This section searches for the biaxial strain in the (001) plane that gives Rb2TeCl6 (Fm-3m) a mean nearest-neighbour distance of 2.811 Å, with a tolerance of 0.002 Å. All runs use PBE, as implemented in VASP 6.6.1. The available settings are limited to -3.6, -2.4, -1.2 and 0 %.

A first calculation at 0 % gives 2.823 Å. Given that stretching a crystal usually moves its atoms apart and that the present value is too high, the next run uses -2.4 %. Its result is 2.801 Å.

From a linear estimate through the last two points, the target lies at about -1.3 %. The run at the nearest available setting, -1.2 %, gives 2.812 Å. The result lies within the tolerance, so the search stops here.